This section searches 11 crystals of space group Cc for a maximum zone-centre phonon frequency without LO shift of 581.0 cm⁻¹, with a tolerance of 20.0 cm⁻¹. The calculations use PET-OMat-S in UPET and proceed candidate by candidate. The table below lists the bulk modulus of each candidate, as known from earlier calculations.

| candidate | bulk modulus (GPa) |
|---|---|
| HfAu2S3 | 5.8 |
| BaPI | 26.0 |
| NbVO5 | 99.8 |
| InCuSeS | 58.4 |
| Hf3MoN2 | 202.3 |
| Li2VO3 | 105.4 |
| NbSnBi | 91.0 |
| InAuSn3 | 49.6 |
| Hf3RuN2 | 188.9 |
| AlAgSeS | 56.9 |
| ScAlAsP | 63.8 |

Earlier results for crystals of space group Cc show that those with a higher bulk modulus mostly have a higher maximum zone-centre phonon frequency without LO shift. This trend guides the choice of the next candidate.

The first candidate is NbSnBi. Its maximum zone-centre phonon frequency without LO shift comes out as 203.8 cm⁻¹. This is too low, so a crystal with a higher bulk modulus comes next. It is Hf3RuN2, with a bulk modulus of 188.9 GPa, and it gives 575.5 cm⁻¹. This lies within the tolerance. This crystal is the one that was sought.